Here 10 crystals that contain aluminium are searched for a transverse speed of sound of 1.3 km/s, within 0.1 km/s. MACE-MPA-0 runs in MACE 0.3.16 take them one after another. Known from earlier calculations, the volume per atom values of the candidates are as follows.

| candidate | structure | volume per atom (Å³) |
|---|---|---|
| La2LuAlO6 | R3 | 14.03 |
| RbAlGeO4 | P6_3 | 16.72 |
| LaYAl2O6 | P-3m1 | 12.87 |
| Al4NiRhMo2 | R-3m | 13.83 |
| AlGa7Pt4 | P-43m | 17.98 |
| MgAlAu | half-Heusler | 20.24 |
| Al6WO12 | R-3 | 9.34 |
| Pr2TiAlO6 | R-3 | 11.62 |
| BaHfAl2O6 | P4/mmm | 10.84 |
| Al6Pt5Ru | C2/m | 14.37 |

In earlier results on crystals that contain aluminium, volumes per atom and transverse speeds of sound mostly move in opposite directions: a larger volume per atom, a lower transverse speed of sound. That guides the choice.

To begin, LaYAl2O6 was calculated. It gives 2.7 km/s.

Too high. A crystal with a larger volume per atom comes next: AlGa7Pt4, at 17.98 Å³. It gives 1.3 km/s.

The search ends here, after two runs. This crystal is the one sought.